Among 13 crystals that contain zirconium, the search is for a crystal with a formation energy of -1.787 eV/atom, within 0.100 eV/atom, and the candidates are taken one by one and calculated with PBE using VASP.

The table below lists the candidates together with their mean atomic mass, which is already known.

| candidate | structure | mean atomic mass (u) |
|---|---|---|
| ZrWSi4 | C2/m | 65 |
| ZrHf2TiN4 | Cmmm | 69 |
| ZrTaAl4Co6 | Pmm2 | 61 |
| ZrSi2GeO8 | Pm | 29 |
| ZrSi3O8 | Cm | 25 |
| Zr3HfO8 | P-42m | 48 |
| SrZr2SnO6 | P4/mmm | 48 |
| Sr3Zr2PbO9 | P4/mmm | 53 |
| ZrTe | WC type | 109 |
| ZrTaCN | P4/mmm | 75 |
| ZrTa3Si4 | Pmm2 | 93 |
| Zr2NbN3 | C2/c | 53 |
| Zr2Ge2PI | P4mm | 81 |

Previous results for crystals that contain zirconium suggest a common trend: where the mean atomic mass is higher, the formation energy is mostly higher as well, and the search draws on this. The search opens with ZrSi2GeO8, for which the formation energy comes to -2.440 eV/atom. With the value too low, the next choice is Zr3HfO8, which has a higher mean atomic mass of 48 u and gives -3.445 eV/atom. The result for Zr3HfO8 moved away from the target, contrary to the rule of thumb, which shows that the mean atomic mass is not all that counts. The search nevertheless continues. Because the value is below the target, Zr2Ge2PI is tried next, since its mean atomic mass of 81 u is higher. It returns -0.662 eV/atom. A linear estimate from the two latest results gives a mean atomic mass of about 68 u for the target, and ZrHf2TiN4, which at 69 u comes nearest among the remaining crystals, gives -1.736 eV/atom. This crystal is therefore the one that was sought, and the search ends here.